Using MACE 0.3.16 with MACE-MPA-0, runs for Sc2Ge2O7 (Fd-3m) at different values of biaxial strain in the (111) plane are made until the volume per atom comes within 0.020 Å³ of 10.542 Å³. We can run at -1.6, -0.8, 0, +0.8 and +1.6 %, with nothing in between.

The search starts at 0 %, which gives 10.451 Å³. With the value too low and the fact that stretching a crystal usually gives it more volume, +0.8 % is the next setting to run. It yields 10.544 Å³. That is within tolerance, so the search stops here.